Which of the crystals that contain cadmium has the required elastic constant C13?

Which of 10 crystals that contain cadmium has an elastic constant C13 of 54.86 GPa, to within 3.00 GPa? The elastic constant C13 is calculated with LDA in SIESTA, one candidate at a time.

For each candidate the formation energy has been calculated before, and the values are listed in the table.

| candidate | structure | formation energy (eV/atom) |
|---|---|---|
| CdHgS2 | P3m1 | -0.6041 |
| MgCdHgS3 | P3m1 | -0.8711 |
| CdSnO3 | R32 | -1.7866 |
| CsCd4P3 | R-3m | -0.1953 |
| CdCoO2 | P-4m2 | -0.9396 |
| AlCd2AgSe4 | I-42m | -0.5375 |
| CdSe | P6_3/mmc | -0.4536 |
| CdSiN2 | R3m | -0.5594 |
| CdCu3S4 | P3m1 | -0.3502 |
| CdPbSe2 | R-3m | -0.5380 |

In earlier results for crystals that contain cadmium, those with a higher formation energy have mostly had a lower elastic constant C13, so we choose candidates with this in mind.

1. The first candidate is CdHgS2, whose elastic constant C13 comes out at 61.16 GPa.
2. The result is above the target. The next candidate should have a higher formation energy, and AlCd2AgSe4, at -0.5375 eV/atom, gives 56.89 GPa.

This is the crystal that meets the target of 54.86 GPa, and we stop after two runs.